Question: which of 14 films that contain zirconium has a density of states near the Fermi level of 0.89 states/eV per atom, within 0.04 states/eV per atom? The density of states near the Fermi level is calculated with PBEsol in VASP, one candidate at a time. The candidates and their mean nearest-neighbour distance, taken from earlier calculations:

| candidate | crystal structure | film | mean nearest-neighbour distance (Å) |
|---|---|---|---|
| ZrV2N3(10-10) | P-3m1 | 5.2 Å | 1.90 |
| ZrC(001) | – | 9 Å, Zr at the surface | 2.29 |
| ZrVC2(001) | – | 9 Å, V at the surface | 2.06 |
| ZrHfTi6(0001) | – | 9 Å, Zr at the surface | 2.75 |
| ZrNbCN(11-20) | R3m | 6.4 Å | 2.11 |
| ZrTiCN(110) | P4/mmm | 6.7 Å | 2.15 |
| Zr2HfN3(110) | I4/mmm | 9.1 Å | 2.19 |
| ZrTe(10-10) | NiAs type | 9.6 Å | 2.80 |
| Zr4ZnPt(100) | – | 11 Å, Zr at the surface | 2.78 |
| ZrIr2MoSi2(010) | Pmc2_1 | 7.2 Å | 2.46 |
| Zr5Ru3Mo2(110) | – | 11 Å, Mo at the surface | 2.80 |
| ZrWC2(11-20) | P-6m2 | 9.1 Å | 2.13 |
| ZrTaC2(10-10) | R-3m | 5.6 Å | 2.07 |
| ZrHfSi2(010) | Pmc2_1 | 15.7 Å | 2.56 |

Among films that contain zirconium, a larger mean nearest-neighbour distance mostly goes with a higher density of states near the Fermi level, according to earlier results. The choice of the next candidate follows this trend.

ZrHfTi6(0001) is taken first. Result: 1.58 states/eV per atom. Above target, so the next choice is Zr2HfN3(110), with a smaller mean nearest-neighbour distance of 2.19 Å. It yields 0.38 states/eV per atom. By a linear estimate, the target corresponds to a mean nearest-neighbour distance of roughly 2.43 Å. Of those left, ZrIr2MoSi2(010), at 2.46 Å, is the closest and yields 0.88 states/eV per atom. With a deviation from 0.89 states/eV per atom inside the tolerance, this crystal is the one sought.